Runs with PET-MAD-S 1.6 in UPET are to find the pressure at which the lattice parameter c of Ge2Sb2Te3SeS (Cm) is 8.896 Å, within 0.030 Å. Runs are possible only at 0, 2, 4 and 8 GPa.

Beginning at 0 GPa: 9.551 Å. The value is too high. Since pressure usually shortens the lattice parameters, the next setting is 2 GPa, which gives 9.274 Å. By a linear estimate the target lies at about 4.7 GPa. Next run at 4 GPa, the nearest setting: 9.116 Å. A straight line through the last two runs reaches the target near 6.8 GPa. The nearest available setting is 8 GPa, which gives 8.889 Å. The target of 8.896 Å is met within tolerance, so the search stops here.